Goal of this search: a density of 9.444 g/cm³ for ZrAlN2 (P-3m1), with a tolerance of 0.200 g/cm³. The setting varied is share of Zr replaced by Hf. Calculations use PET-OMat-S in UPET 0.3.1. The choice of settings is fixed. Calculations can be done at 0, 25, 50, 75 and 100 %, and at no other values.

The search begins at 75 %, with a result of 8.387 g/cm³.

That is too low. One run does not show which way to go. So a second run follows at 50 %. It gives 7.474 g/cm³.

The change went the wrong way. So the next run is at 100 %. The result is 9.308 g/cm³.

That is close enough to 9.444 g/cm³. The search stops after three runs.